Screening of crystals that contain phosphorus for a given elastic constant C11

We sought the crystal among 14 crystals that contain phosphorus whose elastic constant C11 is 127.9 GPa, within 5.0 GPa. The elastic constant C11 was calculated for one candidate at a time with PET-OMAD-S in UPET 0.3.1. The table below lists the formation energy of each candidate, taken from earlier calculations.

| candidate | structure | formation energy (eV/atom) |
|---|---|---|
| ZnSnAsP | R3m | -0.11 |
| Al2PN | R-3m | -0.56 |
| In5Sb4P | R3m | -0.07 |
| InBSbP | R3m | 0.11 |
| Ga2In3P5 | I-4m2 | -0.26 |
| CaRh2P2 | I4/mmm | -1.05 |
| In4SbP3 | P-43m | -0.13 |
| Al3Ga3Sb5P | P3m1 | -0.13 |
| In4SbP3 | R3m | -0.13 |
| Y2TlP3 | P-6m2 | -0.80 |
| In6Sb2AsP3 | P3m1 | -0.12 |
| Hf2Si2PI | P4mm | -0.70 |
| YPbPS | P4/mmm | -1.07 |
| In8Sb4As3P | P3m1 | -0.10 |

In earlier results for crystals that contain phosphorus, crystals whose formation energy is higher mostly have a lower elastic constant C11. We rely on this trend when selecting candidates.

We started with Hf2Si2PI, which gave 203.2 GPa.

The value was too high. The next candidate, In4SbP3 (P-43m), has a higher formation energy of -0.13 eV/atom, and it gave 81.1 GPa.

A linear estimate based on the last two results points to a formation energy of about -0.35 eV/atom. The next candidate was therefore Ga2In3P5, at -0.26 eV/atom, which gave 123.6 GPa.

It is therefore the crystal that was looked for. The search required three runs.